How to set the biaxial strain in the (0001) plane so that KBrO3 (R3m) reaches a chosen mean nearest-neighbour distance

The question is at which biaxial strain in the (0001) plane the mean nearest-neighbour distance of KBrO3 (R3m) reaches 1.9272 Å, within 0.0008 Å. I answered it with r2SCAN calculations in GPAW. The choice is limited to 0, +1.2, +2.4 and +3.6 %, so any answer has to be one of those.

The first run, at 0 %, gives 1.9258 Å. At this point the result is too low. The physics helps here: stretching a crystal usually moves its atoms apart. So +2.4 % is the sensible next step, and it returns 1.9337 Å.

Since 0 % and +2.4 % bracket the target, I tried +1.2 %, which lies between them. That gives 1.9297 Å. Neither 0 % nor +1.2 % is within the tolerance, although the target of 1.9272 Å sits between their results and no setting lies between them. The closest result belongs to 0 %: 1.9258 Å. A linear estimate places the target at about +0.4 %.

All of the runs discussed so far, in the sequence they were performed:

| strain (%) | mean nearest-neighbour distance (Å) |
|---|---|
| 0 | 1.9258 |
| 2.4 | 1.9337 |
| 1.2 | 1.9297 |